Exercise: the strain along [001] under uniaxial stress that gives Al2SiO5 (Pnnm) a chosen band gap

At what strain along [001] under uniaxial stress is the band gap of Al2SiO5 (Pnnm) equal to 4.72 eV, within 0.01 eV? We answer with PBEsol runs in Quantum ESPRESSO. Only the settings 0, +1.5, +3 and +4.5 % can be used for runs.

We begin at 0 % and obtain 4.89 eV.

An end setting was used first and its value is too high. Only one side is left to search, and +3 % comes next, with 4.72 eV. This matches 4.72 eV within the tolerance, which ends the search.